At which thickness of a film with (10-10) faces does the band gap of InN (wurtzite) come to 0.29 eV, within 0.02 eV? Calculations with r2SCAN in the unnamed code answer this. Runs are available only at the following settings: 6.1, 9.2, 12.3 and 15.3 Å.

The first calculation is done at 6.1 Å and comes out at 0.77 eV. Since the first value, taken at one end of the available settings, was too high, the remaining candidates all lie on a single side. Next comes 12.3 Å, and it gives 0.35 eV.

That moved in the right direction, though not far enough. The next run, at 15.3 Å, gives 0.29 eV. That is within the tolerance, so the search ends here.